Crystals of four elements screened by effective hole mass

The task is to find, among 13 crystals of four elements, one with an effective hole mass of 2.14 mₑ, within 0.07 mₑ. Candidates are calculated one after another with PBEsol in VASP 6.6.1. From earlier calculations we already know the band gap of every candidate, as the following table shows.

```
candidate,band gap (eV)
K2LaScTe4 (C2/m),1.00
GaInB2N4 (Cm),1.91
Sc4Al3InN8 (P2/m),0.72
La3GeN3O2 (Fmm2),1.94
VZn2BO6 (R3),2.27
ZnBe2Cd3S6 (P1),1.92
TiSiN2O (Cm),2.06
Sr2SiGeO6 (Pmma),1.04
ScAl2In3N6 (C2),1.68
Y2ScInN4 (P2/m),0.71
ScGe3H3O6 (R3m),1.78
Mg4HgSe2S3 (R3m),0.84
MgPb2SeS2 (I4/mmm),0.89
```

We can use a trend from earlier results for crystals of four elements: those with a larger band gap mostly show a larger effective hole mass.

We start with GaInB2N4, which gives 0.69 mₑ. The result is too low. Going to a larger band gap leads us to VZn2BO6 (band gap 2.27 eV), with a result of 2.12 mₑ. With this result inside the tolerance, the search stops here, after two runs.